## Searching crystals of space group C2 that contain oxygen for a given effective electron mass

Question: which of 8 crystals of space group C2 that contain oxygen has an effective electron mass of 1.202 mₑ, within 0.040 mₑ? The effective electron mass is calculated with WC in SIESTA, one candidate at a time. Before these calculations, each structure was relaxed with PBEsol.

Table: band gap for each candidate, from earlier calculations.

| candidate | band gap (eV) |
|---|---|
| Na8TiSn3O12 | 2.80 |
| SiO2 | 6.37 |
| Hf3GeO8 | 5.04 |
| Na8Ti3SnO12 | 2.95 |
| Al2In2S5O | 0.69 |
| Na4TiSnO6 | 2.97 |
| Ge2CO6 | 3.61 |
| LuScSi2O7 | 4.67 |

Guide: among crystals of space group C2 that contain oxygen, earlier results link a larger band gap with a larger effective electron mass in most cases.

The first candidate is Na8TiSn3O12. Its effective electron mass comes out as 0.458 mₑ. To raise the result, the next crystal has a larger band gap: LuScSi2O7, 4.67 eV, giving 1.957 mₑ. By a straight line through the last two points, the target lies near a band gap of 3.73 eV. Ge2CO6, with 3.61 eV, comes closest and gives 0.559 mₑ. After three runs, the search ends without a match. The results so far and the rule that guided the search put the wanted band gap between 3.61 eV and 4.67 eV, but no untried candidate falls in that range. The closest result was that of Ge2CO6, at 0.559 mₑ.